Tuning the volume per atom of SrZrO3 (I4/mcm) by strain along [001] under uniaxial stress

The target is a volume per atom of 14.07 Å³ for SrZrO3 (I4/mcm), with an accepted deviation of 0.01 Å³. The required strain along [001] under uniaxial stress is found from a series of PBE calculations in Quantum ESPRESSO. Calculations can be performed only at -1.6, -0.8, 0, +0.8 and +1.6 %.

Starting at 0 %, the first result is 14.17 Å³. Because stretching a crystal usually gives it more volume and the current value is too high, -1.6 % is chosen for the next run. It yields 14.07 Å³. This result is accepted as within the tolerance, and the search is concluded.